I looked for a crystal among 10 crystals that contain iron with a net spin moment per atom of 0.936 μB within 0.040 μB, calculating one candidate at a time with PBE in SIESTA. Structure relaxation was done earlier, with PBEsol.

Earlier calculations already give the density of states near the Fermi level of every candidate. They are listed below.

| candidate | DOS within 0.2 eV of the Fermi level (states/eV per atom) |
|---|---|
| Ba2VFeO6 (Pmm2) | 0.268 |
| Fe2O3 (R-3c) | 0.790 |
| FeNiB2 (Imma) | 0.401 |
| ZrFe2 (cubic Laves) | 0.705 |
| Fe2Co3Pd3 (Fmmm) | 0.821 |
| Fe2NiRu (P4/mmm) | 1.313 |
| Li2FeCoO4 (P2/m) | 0.232 |
| FeNi3 (Cu3Au type) | 0.698 |
| MnFeTe2 (P-3m1) | 0.487 |
| FeMoB2 (Pmc2_1) | 0.574 |

Earlier results for crystals that contain iron show that those with a higher density of states near the Fermi level mostly have a larger net spin moment per atom. I used this to choose the candidates.

The search begins with Ba2VFeO6, whose net spin moment per atom is 0.397 μB. The value is too low, so a higher density of states near the Fermi level is needed. FeMoB2, at 0.574 states/eV per atom, gives 0.401 μB. Too low. I moved to a higher density of states near the Fermi level with Fe2Co3Pd3 (0.821 states/eV per atom), which gives 1.496 μB. The last two results give a linear estimate of about 0.695 states/eV per atom for the density of states near the Fermi level. Among the remaining candidates, FeNi3 is nearest at 0.698 states/eV per atom. It gives 1.193 μB. The search is finished without a match. Going by the results so far and the rule that guided the search, the density of states near the Fermi level of the wanted crystal should lie between 0.574 states/eV per atom and 0.698 states/eV per atom, and none of the untried candidates lies in that range. The closest result was that of FeNi3, at 1.193 μB. This took four runs in total.